The volume per atom of Fe2Co3Ni3 (Pmmm) should reach 10.965 Å³, within 0.010 Å³. The biaxial strain in the (001) plane needed for this is found from CHGNet 0.3.0 calculations in the chgnet package. Calculations are available only at the following settings: 0, +1.5, +3 and +4.5 %.

A first run is made at +3 %. It gives 11.147 Å³. It is known that stretching a crystal usually gives it more volume. As the value is too high, the search moves to +1.5 % and obtains 11.064 Å³. A straight line through the last two runs reaches the target at about -0.3 %. The nearest available setting, 0 %, gives 10.961 Å³. This meets the target of 10.965 Å³: 0 % gives 10.961 Å³, after three runs.

The following table gives every run in order of execution.

```
strain (%)  volume per atom (Å³)
3                         11.147
1.5                       11.064
0                         10.961
```